Which share of C replaced by Si gives CN (Pnnm) a lattice parameter c of 2.7010 Å within 0.0300 Å? Runs with r2SCAN in VASP answer this. Runs are possible only at 0, 25, 50, 75 and 100 %.

Run 1 at 50 %: 2.6360 Å. The value is too low, and the direction is not yet known. A second run at 75 % gives 2.7788 Å. Between 50 % and 75 % the result passes 2.7010 Å, but neither setting is close enough. Best available: 50 %, 2.6360 Å. Estimated crossing by linear interpolation: about 61 %.